# Searching among crystals with the rutile structure for a chosen band gap

To find which of 9 crystals with the rutile structure reaches a band gap of 4.54 eV within 0.20 eV, candidates are calculated in turn with PBE0@PBE in GPAW. The crystal structures used here had been relaxed beforehand with PBEsol.

The following table lists the candidates together with their known mean atomic mass.

<table>
<tr><th>candidate</th><th>mean atomic mass (u)</th></tr>
<tr><td>CdF2</td><td>50.1</td></tr>
<tr><td>SiO2</td><td>20.0</td></tr>
<tr><td>ZnF2</td><td>34.5</td></tr>
<tr><td>PbI2</td><td>153.7</td></tr>
<tr><td>PbBr2</td><td>122.3</td></tr>
<tr><td>MgF2</td><td>20.8</td></tr>
<tr><td>HfO2</td><td>70.2</td></tr>
<tr><td>PbCl2</td><td>92.7</td></tr>
<tr><td>SnF2</td><td>52.2</td></tr>
</table>

Previous work on crystals with the rutile structure indicates that a higher mean atomic mass usually accompanies a smaller band gap. This relation helps decide which candidate to try next.

The search starts with HfO2. Its calculated band gap is 6.60 eV. Since the last result is too high, PbBr2 is chosen next for its higher mean atomic mass of 122.3 u. The calculation gives 3.90 eV. To raise the value toward the target, we move to a lower mean atomic mass with PbCl2, whose mean atomic mass is 92.7 u. Its result is 4.57 eV. That value is close enough to the target of 4.54 eV, so this crystal is the one sought.